Screening crystals that contain niobium for a target value of formation energy

We seek, among 15 crystals that contain niobium, a crystal with a formation energy of -1.298 eV/atom to within 0.060 eV/atom. Each candidate is calculated in turn with PBE, using VASP. The table below gives the volume per atom of every candidate, taken from earlier calculations.

\begin{tabular}{lrr}
\hline
candidate & structure & volume per atom (Å³) \\
\hline
ScNbTe2 & P-3m1 & 23.03 \\
TaNbH2O6 & R-3 & 9.12 \\
HfNb2N3 & P2/m & 11.09 \\
Hf2TiNbN4 & Pmn2\_1 & 10.96 \\
Hf2NbMo2C5 & I4/mmm & 11.38 \\
HfNbCN & P4/mmm & 11.51 \\
Nb3Sn & Cu3Au type & 18.80 \\
Nb3Au & Fm-3m & 17.95 \\
Nb8Al2C3N3 & P-3m1 & 12.83 \\
NbCr3N4 & P4/mmm & 9.55 \\
TiNb3Se8 & C2/m & 22.45 \\
Nb9Fe2Os4 & Cmm2 & 16.30 \\
Ti5NbN6 & P-3m1 & 9.79 \\
Hf3Nb5C7N & Amm2 & 11.63 \\
Nb4Ir3P8 & P-4m2 & 15.47 \\
\hline
\end{tabular}

The candidates are chosen with a rule drawn from earlier results for crystals that contain niobium, in which those with a larger volume per atom have mostly shown a higher formation energy. The search starts with Ti5NbN6, and the result is -1.618 eV/atom. The value is below the target, and the next candidate is therefore Nb8Al2C3N3, whose volume per atom of 12.83 Å³ is larger. Its result is -0.754 eV/atom. On a linear estimate from the last two results, the target corresponds to a volume per atom of roughly 10.92 Å³. The closest remaining candidate is Hf2TiNbN4, at 10.96 Å³, which yields -1.534 eV/atom. Joining the last two results by a straight line suggests a volume per atom of about 11.53 Å³ for the target. Among the crystals not yet calculated, HfNbCN, with 11.51 Å³, lies nearest, and its result is -1.162 eV/atom. To bring the result down, a crystal with a smaller volume per atom is chosen, namely HfNb2N3 at 11.09 Å³, and it yields -1.261 eV/atom. This meets the target -1.298 eV/atom within the tolerance, and the search among the crystals concludes after five runs.